Target: a mean nearest-neighbour distance of 1.967 Å (within 0.001 Å) for YTaO4 (P2/c). The biaxial strain in the (100) plane is varied and each setting is calculated with LDA in SIESTA 5.4.2. The answer is limited to the computed settings, which are -3, -1.5, 0, +1.5 and +3 %.

At 0 %, the starting point, the result is 1.963 Å. So far the value is too low. It is known that stretching a crystal usually moves its atoms apart. Accordingly +3 % is tried next and yields 1.971 Å. A linear estimate through the last two points gives about +1.5 %, so the next run is at +1.5 %. It yields 1.967 Å. With this run the target of 1.967 Å is reached within the tolerance, after three runs in all.